### Finding the share of Sb replaced by Mg that gives GdSb (rock salt) a set lattice parameter a

We sought the share of Sb replaced by Mg at which the lattice parameter a of GdSb (rock salt) reached 6.2778 Å to within 0.0002 Å, using MACE-MPA-0 calculations in MACE 0.3.16. The search was limited to the settings for which runs were possible, namely 0, 6.25, 12.5 and 25 %.

A first run at 0 % gave 6.2719 Å. Because the first run, at an extreme setting, already gave a value that was too low, the search could only move in one direction. 12.5 % came next and gave 6.2784 Å.

The target lay between the results at 0 % and 12.5 %, so the next run was at 6.25 %, between them. It gave 6.2778 Å. That result lay close enough to the target of 6.2778 Å, so no further runs were made.